### Finding the biaxial strain in the (0001) plane at which Ga4C (R-3m) reaches the wanted in-plane stress

The question here is at which biaxial strain in the (0001) plane the in-plane stress of Ga4C (R-3m) reaches 0.6 GPa, within 0.1 GPa. I answered it with r2SCAN calculations in GPAW 26.7.0. I should say that runs are possible at -1, -0.5, +0.5 and +1 % and at nothing in between.

The first setting tried was +1 %, and it gave 1.2 GPa. The value so far is too high. Since more stretching needs more tensile stress, the next setting belongs on the side that corrects this, so I tried −0.5 %, which gives −0.6 GPa.

A linear estimate from the last two runs gives about +0.50 %. The next run was therefore at +0.5 %, the nearest available setting, with a result of 0.6 GPa. This result is close enough to 0.6 GPa, so no further runs are needed. The search took three runs in total.